Question: at which biaxial strain in the (100) plane does the strain normal to the plane of Zn2GaCuTe4 (I-42m) reach −0.8 %, within 0.2 %? We answer it with calculations using MACE-MPA-0 in MACE. The available settings are -1.6, -0.8, +0.8 and +1.6 %. There are no runs at any other setting.

Starting point: −1.6 %, which gives 1.8 %. We know that a crystal that is stretched in a plane usually gets thinner across it. With the current value too high, that points to −0.8 %, and the run there gives 0.9 %. On a straight line through the last two results, the target sits at about +0.71 %. At +0.8 %, the nearest setting, we get −0.9 %. That is close enough to −0.8 %, within the tolerance, so the search ends after three runs.